# Finding the biaxial strain in the (100) plane that gives SiGe2Sn3N8 (Pm) the wanted volume per atom

Our question is this: which biaxial strain in the (100) plane brings the volume per atom of SiGe2Sn3N8 (Pm) to 14.581 Å³, to within 0.030 Å³? To find out, we run calculations with PBE in VASP. One practical point before we go on: calculations can be done only at -1.5, -0.75, 0, +0.75 and +1.5 %.

The first run, at -0.75 %, gives 14.339 Å³. The current result is too low. We can use what we know, namely that stretching a crystal usually gives it more volume, to pick +0.75 % as the next setting. It gives 14.584 Å³. This falls within the tolerance, so the search is finished.